# Locating a crystal with a given band gap among crystals that contain zinc

Among 12 crystals that contain zinc, which one has a band gap of 0.45 eV, to within 0.10 eV? Each candidate is calculated in turn with r2SCAN, using the unnamed plane-wave code. Each crystal structure was first relaxed with PBE, and the calculations were then performed on the relaxed structures.

The table below lists the mean atomic mass of each candidate, which is already known.

```
candidate	mean atomic mass (u)
Zn2SiSnO6 (R3)	37.4
Zn2Hg2Te3Se (R3m)	124.2
MgZn3Sn2O8 (Pm)	41.8
Mg2ZnO3 (Immm)	27.0
Cs2ZnMoF6 (Fm-3m)	54.1
ZnCd4Hg3Se8 (Cm)	109.3
MgZn4SnO6 (P3m1)	41.7
ZnSiO3 (Cm)	28.3
ZnPt3O6 (Cmmm)	74.7
Zn3CdSe2S2 (P3m1)	66.3
Li2ZnSeO (P4/mmm)	34.8
ZnGeN2 (R3m)	41.5
```

In earlier results for crystals that contain zinc, crystals with a higher mean atomic mass have usually had a smaller band gap. The search makes use of this trend. The first candidate is ZnCd4Hg3Se8, whose band gap comes out at 0.33 eV. Since the value is too low, we try Zn3CdSe2S2, whose mean atomic mass is lower at 66.3 u. The result is 1.22 eV. Since the value is too high, we try ZnPt3O6, whose mean atomic mass is higher at 74.7 u. The result is 0.48 eV. This crystal meets the requirement, so no further candidates need to be checked.